Calculations with rigid-ion Morse in LAMMPS determine the pressure that brings the change in volume per atom of MgGeO3 (C2/c) to −7.40 % within 0.20 %. Of all settings, only 1.5, 3, 4.5 and 6 GPa can be used for runs.

Starting at 4.5 GPa, the result is −6.17 %.

The value is too high, and the direction is not yet known. A second run at 1.5 GPa gives −3.21 %.

The last two runs, joined by a straight line, put the target near 5.7 GPa. At 6 GPa, the closest setting available: −7.28 %.

That matches −7.40 % within tolerance, and the search stops here, after three runs.